Among 11 crystals that contain zinc, the one sought has a volume per atom of 22.0 Å³, allowing 0.5 Å³. Its volume per atom is obtained candidate by candidate with r2SCAN+D3(BJ) in VASP 6.6.1. For every candidate the mean atomic mass is already available:

```
candidate	structure	mean atomic mass (u)
MgZnI4	P2/m	99.5
ZnSn2O3	Cmm2	58.5
CdZnS2	P3m1	60.5
ZnCdH4O4	P2/m	24.6
Mg4ZnHgAs4	P3m1	66.3
MgZnCl4	P-4m2	38.6
ZnCdSn2O4	P4mm	59.9
ZnSnN2	P-6m2	53.0
ZnTe	R-3m	96.5
LiZnP	half-Heusler	34.4
Zn5Hg2TeS6	R3m	74.9
```

In earlier results for crystals that contain zinc, crystals whose mean atomic mass is higher mostly had a larger volume per atom. The search follows this rule within the family.

Starting with Mg4ZnHgAs4 gives 20.4 Å³. With the result too low, Zn5Hg2TeS6 is chosen for its higher mean atomic mass of 74.9 u. It returns 22.2 Å³. With this result, the crystal sought has been found, and the search stops after two runs.